Using PET-OMat-S in UPET, we look for the strain along [010] under uniaxial stress at which ScCo3Rh3P4 (Pm) reaches a volume per atom of 12.839 Å³, allowing 0.008 Å³ either way. Only a fixed set of settings is available for runs, namely -3.6, -2.4, -1.2 and 0 %.

We start at −1.2 % and get 12.783 Å³.

The value so far is too low. Since stretching a crystal usually gives it more volume, the next setting to try is 0 %, and it gives 12.837 Å³.

That lands within the tolerance, so we are done after two runs.